To find a crystal among 8 crystals that contain germanium whose elastic constant C11 is 95.12 GPa, within 1.00 GPa, we run rVV10 calculations in the unnamed plane-wave code for one candidate at a time. Earlier calculations give the mean nearest-neighbour distance for every candidate, as listed in the following table.

| candidate | structure | mean nearest-neighbour distance (Å) |
|---|---|---|
| GeSb2Se4 | R3m | 2.825 |
| Sc2Ge2Te5 | P-3m1 | 2.957 |
| GeSnSb4Te8 | R-3m | 3.088 |
| ScGeSb3S7 | P3m1 | 2.682 |
| Ge3SnI8 | R-3m | 3.081 |
| GeSnO2 | P4/nmm | 2.188 |
| InGeTe3 | R-3 | 2.691 |
| HfZnGe2O5 | P3m1 | 2.046 |

The choice is guided by a trend seen in earlier results for crystals that contain germanium: a larger mean nearest-neighbour distance mostly comes with a lower elastic constant C11.

A first calculation for HfZnGe2O5 yields an elastic constant C11 of 180.11 GPa. Being above the target, this points to a larger mean nearest-neighbour distance, so we try GeSb2Se4 at 2.825 Å. It yields 84.37 GPa. A straight line through the last two results puts the target at a mean nearest-neighbour distance of about 2.738 Å. Of the remaining candidates, InGeTe3 comes nearest with 2.691 Å, and it gives 63.55 GPa. Contrary to the rule of thumb, InGeTe3 takes us further from the target. The mean nearest-neighbour distance alone does not decide the outcome. Being below the target, this points to a smaller mean nearest-neighbour distance, so we try GeSnO2 at 2.188 Å. It yields 95.80 GPa. It matches the target of 95.12 GPa, and the search stops with this crystal.